Calculations with r2SCAN in the unnamed code tell us at which pressure the maximum zone-centre phonon frequency without LO shift of Si2GeSn3N8 (Cm) equals 917.0 cm⁻¹ within 3.0 cm⁻¹. Only the settings 0, 2.5, 5 and 10 GPa are available for a run, and the search stays within them.

The first run, at 2.5 GPa, gives 902.7 cm⁻¹. Too low, and with only one run we cannot yet choose a direction. At 0 GPa, the second run yields 889.4 cm⁻¹. From a straight line through the last two points, the target lies at about 5.2 GPa. The nearest setting, 5 GPa, gives 915.6 cm⁻¹. That is close enough to the target of 917.0 cm⁻¹, and the search ends here.